### Which biaxial strain in the (001) plane gives Al3In3Sb5As (Pmm2) the wanted density

This entry tracks a search over biaxial strain in the (001) plane for Al3In3Sb5As (Pmm2). The target is a density of 5.060 g/cm³ within 0.005 g/cm³, and each run uses MACE-MPA-0+D3(BJ) in MACE 0.3.16. Only -1, 0, +1 and +2 % are available as settings for the runs.

Starting point +1 % yields 4.993 g/cm³. Because stretching a crystal usually lowers its density, a value that is too low means stepping toward 0 %. Result: 5.027 g/cm³. The target should fall at about -1.0 %, going by a straight line through the last two runs. -1 % is the nearest available choice and gives 5.063 g/cm³. This meets the tolerance. Search finished.